Determination of the share of Al replaced by Ga that yields a target effective hole mass in Al5InAs5P (Cm)

Using VASP at the r2SCAN level, we search for the share of Al replaced by Ga at which the effective hole mass of Al5InAs5P (Cm) equals 0.175 mₑ within 0.007 mₑ. The set of settings at which runs were possible comprises 0, 40, 60, 80 and 100 % and no others.

A first calculation is made at 0 %, giving 0.264 mₑ. A result that is too high at the outermost setting leaves only one direction open. The subsequent run therefore used 60 %, for which the value was 0.178 mₑ. This falls within the tolerance, and the search is accordingly concluded.